Of 11 crystals that contain oxygen, one was sought with a density of 4.3 g/cm³, within 0.3 g/cm³. The density was calculated candidate by candidate, using rVV10 in the unnamed code.

Known beforehand, the mean atomic mass of each candidate is listed below.

```
candidate   structure  mean atomic mass (u)
PtSeO            P3m1                    97
CSO               R3m                    20
In2Ge2O5        P-3m1                    51
MgH2O2          P-3m1                    12
Zn3GeO4           R3m                    42
SeO2       P2_12_12_1                    37
HfPtPbO4         I4mm                    92
ZnGe2SnO5        P3m1                    45
CrW2MoO12          Cm                    44
ZnCdPb2O4        I4mm                    82
HC5SIO         P2_1/c                    26
```

Earlier results for crystals that contain oxygen showed that those with a higher mean atomic mass mostly had a higher density. This guided the choice of candidates. A first calculation on HC5SIO gave a density of 2.7 g/cm³. Below target, so the search went to Zn3GeO4, whose mean atomic mass of 42 u is higher. Result: 5.4 g/cm³. A straight line through the last two results put the target at a mean atomic mass of about 35 u. Of those left, SeO2 came nearest (37 u) and gave 4.1 g/cm³. Its result lay within the tolerance, so this was the crystal looked for. The search ended after three runs.